## Searching crystals of three elements for a given effective hole mass

Which of 10 crystals of three elements has an effective hole mass of 0.26 mₑ, to within 0.05 mₑ? We calculate the effective hole mass for one candidate at a time, using r2SCAN in VASP. We start from what earlier calculations have already established, namely the band gap of each candidate, given in the table that follows.

\begin{tabular}{lr}
\hline
candidate & band gap (eV) \\
\hline
Na3Ag3As2 (R-3m) & 0.5 \\
TiPdGe (half-Heusler) & 0.8 \\
Mg5TeSe4 (I-4m2) & 2.5 \\
SiSn3O8 (Cmmm) & 2.1 \\
ZnGeN2 (R-3m) & 1.3 \\
Ca4Te3Se (P-4m2) & 3.0 \\
YGaO3 (cubic perovskite) & 3.3 \\
SnSiO4 (P-42\_1m) & 2.9 \\
LuTaO4 (Cmmm) & 3.2 \\
CsZnP (P-6m2) & 1.1 \\
\hline
\end{tabular}

Among crystals of three elements, earlier results show that a larger band gap mostly goes with a larger effective hole mass. This trend helps us decide which candidate to try next.

1. The first candidate is ZnGeN2, and its effective hole mass comes out as 0.63 mₑ.
2. The value lies above the target, so the next candidate should have a smaller band gap. We take TiPdGe, with 0.8 eV, and obtain 0.77 mₑ.
3. Contrary to our rule of thumb, TiPdGe takes us further from the target. Clearly the band gap does not decide everything, and the search goes on. We are above the target and therefore move to a smaller band gap. For Na3Ag3As2, at 0.5 eV, we find 0.29 mₑ.

This is the crystal we were looking for, and it took three runs to find it.